Let us find the thickness of a film with (100) faces at which HfO2 (P4_2/nmc) reaches a band gap of 2.81 eV, to within 0.05 eV. We try settings one at a time, calculating each with CP2K 2026.2 at the PBE level. Only the settings 5.3, 8.9, 12.4 and 16 Å are open to us, so we work with these.

We start at 12.4 Å. The result is 3.72 eV. Too high so far. To see which way the value moves, we make a second run at 16 Å, which gives 3.85 eV. That step was in the wrong direction, so we try 8.9 Å instead. It gives 3.24 eV. We moved in the right direction, just not far enough. The next run, at 5.3 Å, gives 2.81 eV. That is within the tolerance of the target, so no further runs are needed.